# Screening crystals that contain hafnium for a target band gap

Among 11 crystals that contain hafnium, we look for one whose band gap is 2.55 eV, give or take 0.10 eV, using LDA in GPAW 26.7.0 to calculate one candidate after another. These calculations start from structures that had already been relaxed with PBEsol. The mean atomic masses of all candidates are known from the start:

```
candidate,structure,mean atomic mass (u)
BaCaHf2O6,P4/mmm,63
SrHfC3N6,R3,35
Hf3Si3N8,R3,52
HfNbNO3,P2_1,56
Zr2HfTiO8,Cmm2,45
HfBe,CsCl type,94
HfSiSn2O8,Immm,48
BaHfAl6Ni4,P6/mmm,59
Hf4Co7Ge6,Im-3m,92
HfTa3,Cmmm,180
HfTi2Pb3O9,Pm,69
```

A pattern from earlier results for crystals that contain hafnium helps here: those whose mean atomic mass is higher mostly have a band gap that is smaller.

The search starts with HfTi2Pb3O9, whose band gap turns out to be 1.96 eV. That is too low, so the next candidate should have a lower mean atomic mass: HfNbNO3, at 56 u. It gives 2.52 eV. This crystal meets the target, and the search stops here.